Looking through crystals of three elements for the right maximum zone-centre phonon frequency without LO shift

In this example we search 13 crystals of three elements for one with a maximum zone-centre phonon frequency without LO shift of 174.7 cm⁻¹, within 20.0 cm⁻¹. Each candidate's maximum zone-centre phonon frequency without LO shift is calculated in turn with SevenNet-0 in SevenNet.

The table below lists the volume per atom of each candidate, taken from earlier calculations.

```json
[
  {"candidate": "Co3Ni3Cu2 (P4mm)", "volume per atom (Å³)": 11.127},
  {"candidate": "LaAuSi (I4_1md)", "volume per atom (Å³)": 23.509},
  {"candidate": "TiVGe4 (F222)", "volume per atom (Å³)": 15.465},
  {"candidate": "TaMo3C4 (Pm-3m)", "volume per atom (Å³)": 10.703},
  {"candidate": "ZrCoO3 (R3c)", "volume per atom (Å³)": 11.999},
  {"candidate": "NiRuGe (P4/nmm)", "volume per atom (Å³)": 13.409},
  {"candidate": "ZrTaW2 (P2/m)", "volume per atom (Å³)": 18.140},
  {"candidate": "AlCoCu (P3m1)", "volume per atom (Å³)": 12.327},
  {"candidate": "GaIn2Sb3 (P3m1)", "volume per atom (Å³)": 34.378},
  {"candidate": "Ti4CrN5 (R-3m)", "volume per atom (Å³)": 9.601},
  {"candidate": "Sn6SeS5 (C2/m)", "volume per atom (Å³)": 25.528},
  {"candidate": "Si3Ge3N8 (C2)", "volume per atom (Å³)": 10.620},
  {"candidate": "HfTiC (R3m)", "volume per atom (Å³)": 15.210}
]
```

We can use earlier results for crystals of three elements here: those with a larger volume per atom mostly have a lower maximum zone-centre phonon frequency without LO shift, so this guides the choice.

We begin with Ti4CrN5, which gives a maximum zone-centre phonon frequency without LO shift of 567.0 cm⁻¹. Since the value is too high, we look for a larger volume per atom. LaAuSi has 23.509 Å³, and its result is 284.1 cm⁻¹. Too high. Following the rule of thumb, we move to a larger volume per atom and try Sn6SeS5 (25.528 Å³), which gives 192.6 cm⁻¹. That falls within the tolerance, so the search among the crystals is complete.